### A target maximum zone-centre phonon frequency without LO shift among crystals of space group P3m1

For a set of 13 crystals of space group P3m1, the task is to find one with a maximum zone-centre phonon frequency without LO shift of 291.70 cm⁻¹, within 20.00 cm⁻¹. Candidates are calculated one by one with PBE in VASP. The candidates and their known mean atomic masses are listed in the table.

```
candidate   mean atomic mass (u)
Mg3Te2Se                      68
SiSnP2                        52
CaTiSeO2                      40
Cd3Sn3Se5S                    93
ZnGeN2                        42
MgCo2O3                       32
LiCrAsCl                      42
Si5Ge                         36
Zn3CdS4                       55
CoNiPd                        75
YAlO3                         33
Al3GaPN3                      28
CaAl2InAs                     57
```

The next candidate was chosen using a trend from earlier results for crystals of space group P3m1: a higher mean atomic mass mostly goes with a lower maximum zone-centre phonon frequency without LO shift. YAlO3 is calculated first, with a result of 754.64 cm⁻¹. This is too high, so a crystal with a higher mean atomic mass is next: CoNiPd, whose mean atomic mass is 75 u. It gives 261.92 cm⁻¹. A straight line through the last two results puts the target at a mean atomic mass of about 72 u. Of the remaining candidates, Mg3Te2Se comes nearest (68 u), and it gives 293.31 cm⁻¹. This crystal is therefore the one the search was looking for.